**Matching the mean nearest-neighbour distance of AlGa3P4 (P3m1) to a target value through the strain along [0001] under uniaxial stress**

Calculations with rSCAN in GPAW are used to find the strain along [0001] under uniaxial stress at which AlGa3P4 (P3m1) has a mean nearest-neighbour distance of 2.3535 Å, to within 0.0010 Å. Calculations are available for -2, -1, 0, +1 and +2 % only.

The search is started at 0 %, which gives 2.3687 Å. It is known that stretching a crystal usually moves its atoms apart. As the current value is too high, -2 % is run next and gives 2.3534 Å. The target of 2.3535 Å is met within the tolerance, and the search is stopped.